### Search over biaxial strain in the (0001) plane for a target density in BiFeO3 (R3c)

This report covers a search for the biaxial strain in the (0001) plane that gives BiFeO3 (R3c) a density of 9.07 g/cm³ within 0.01 g/cm³, based on PBEsol calculations in VASP. The available settings are limited to -1, -0.5, 0, +0.5 and +1 %, and no runs are possible in between.

Run 1 at -1 %: 9.11 g/cm³. Status: the value is too high. It is known that stretching a crystal usually lowers its density. Setting -0.5 % lies on the side this indicates, and its result is 9.07 g/cm³. That meets the target of 9.07 g/cm³ within the set tolerance, so no further runs are needed.